At which biaxial strain in the (001) plane does the mean nearest-neighbour distance of Ge3Sn3N8 (Pm) come to 1.897 Å, within 0.001 Å? We settle this by calculations with PET-OMat-S+D3(BJ) in UPET. Calculations are available only at the following settings: -3, -2, -1 and 0 %.

We begin at 0 % and obtain 1.904 Å. The value so far is too high. Since stretching a crystal usually moves its atoms apart, the next setting to try is -1 %, which gives 1.900 Å.

From a linear estimate based on the last two runs, the target should be reached near -1.7 %. The closest setting we can use is -2 %, and it yields 1.896 Å. The result at -2 %, 1.896 Å, is close enough to 1.897 Å, so we stop here after three runs.